Finding the biaxial strain in the (0001) plane that gives Mg3ZnO4 (R-3m) its target minimum direct gap

The question for Mg3ZnO4 (R-3m) is at which biaxial strain in the (0001) plane its minimum direct gap reaches 3.27 eV, within 0.01 eV. We answer it with PBE calculations in VASP. For this study, runs are limited to -3, -2, -1 and 0 %, with nothing in between.

Starting point: −3 %, which gives 3.33 eV. Too high at the very first setting, which was already at the edge of the range. So the search can only continue on one side, and −2 % is the next stop. It returns 3.27 eV. Good enough: it is inside the tolerance band around 3.27 eV, so no further runs are needed.